Target maximum zone-centre phonon frequency without LO shift: a search among crystals of three elements

Target: a maximum zone-centre phonon frequency without LO shift of 841 cm⁻¹, within 20 cm⁻¹, among 14 crystals of three elements. Candidates are calculated sequentially with MACE-MPA-0 in MACE. The mean nearest-neighbour distance of each candidate is known from earlier calculations and is listed below.

| candidate | structure | mean nearest-neighbour distance (Å) |
|---|---|---|
| BiSbSe3 | Immm | 2.87 |
| VWO4 | P2_1/c | 1.99 |
| Ti4NiCu5 | P4/mmm | 2.59 |
| InAgBi2 | P-6m2 | 3.00 |
| Ta3MoSi2 | Fmm2 | 2.58 |
| Mg2PbS3 | P-3m1 | 2.70 |
| Tl3ICl2 | P-6m2 | 3.34 |
| Co2NiCu2 | Imm2 | 2.47 |
| ZnSiO3 | Imm2 | 1.86 |
| VGaO4 | Cmmm | 1.91 |
| NbGaSi2 | P2_1 | 2.61 |
| NbAlN2 | R-3m | 2.09 |
| HfTiO4 | P-4m2 | 1.98 |
| Ta2Al3Cu | R-3m | 2.61 |

The choice of candidate is guided by earlier results for crystals of three elements: in these, the mean nearest-neighbour distance and maximum zone-centre phonon frequency without LO shift mostly move in opposite directions, so a larger mean nearest-neighbour distance points to a lower maximum zone-centre phonon frequency without LO shift.

The calculation for HfTiO4, the first candidate, yields a maximum zone-centre phonon frequency without LO shift of 671 cm⁻¹.

The result lies below the target. We therefore move to a smaller mean nearest-neighbour distance and try ZnSiO3 (1.86 Å), which gives 836 cm⁻¹.

With this result inside the tolerance, the crystal sought has been found.